### The Young's modulus of crystals of space group P-43m and the selection of a candidate

This section seeks, among 14 crystals of space group P-43m, one whose Young's modulus is 417.26 GPa within 10.00 GPa. Each candidate is calculated in turn with PBEsol in VASP.

Earlier calculations give the volume per atom of each candidate, as listed below.

| candidate | volume per atom (Å³) |
|---|---|
| B4SbP3 | 13.0 |
| Al4SbP3 | 22.4 |
| Nb4Co4SnPb3 | 17.6 |
| Mg3Ag2Te4 | 30.2 |
| B4P3N | 10.0 |
| HfTi3Ni4Si4 | 14.4 |
| Zn4Te3S | 25.6 |
| Ga4SbP3 | 22.1 |
| Cu4Br3Cl | 21.0 |
| Na2Cd3S4 | 24.6 |
| Mg3CdS4 | 23.1 |
| Cd4TeSe3 | 29.7 |
| Mg3Ag2S4 | 21.8 |
| LuY3Ni4Sb4 | 20.3 |

For crystals of space group P-43m, earlier results indicate that a larger volume per atom usually comes with a lower Young's modulus. The search uses this as a guide.

Starting with Mg3Ag2S4, the calculation gives 46.47 GPa. Too low a result points to a smaller volume per atom, and B4SbP3, at 13.0 Å³, is calculated next, yielding 305.23 GPa. To bring the value up, the next candidate is B4P3N, whose volume per atom is smaller at 10.0 Å³. The result is 421.69 GPa. The tolerance is satisfied, which identifies this crystal as the one the search was looking for.